Controlling the density of Ga4TeSe2S (P3m1) by biaxial strain in the (0001) plane

For Ga4TeSe2S (P3m1), we seek the biaxial strain in the (0001) plane at which the density comes to 4.851 g/cm³ within 0.010 g/cm³, using PBE+D3(BJ) calculations in GPAW. Calculations are available only at -1.5, 0, +1.5 and +3 %, so the answer must be chosen from these settings.

At 0 %, the starting point, the result is 4.942 g/cm³. Because stretching a crystal usually lowers its density, a value that is too high calls for a move to +3 %. That setting gives 4.766 g/cm³. A linear estimate from the last two results puts the target at about +1.6 %, so the run is made at +1.5 %, the closest setting available, and gives 4.849 g/cm³. This meets the target of 4.851 g/cm³ within the tolerance, and no further runs are needed.